We searched for the share of Mo replaced by W that brings the transverse speed of sound of Mo (bcc) to 3.13 km/s within 0.03 km/s, calculating each setting with r2SCAN in VASP. Calculations are available only at 0, 25, 50, 75 and 100 %, so the answer is limited to these settings.

At 0 %, the starting point, the result is 3.49 km/s. With the first run at an extreme setting giving too high a value, there was only one way to go, and 25 % was run next, giving 3.30 km/s. A linear estimate from the last two runs points to about 47 %. We used 50 %, as near to this as possible, and found 3.13 km/s. This is within the tolerance, which ends the search after three runs.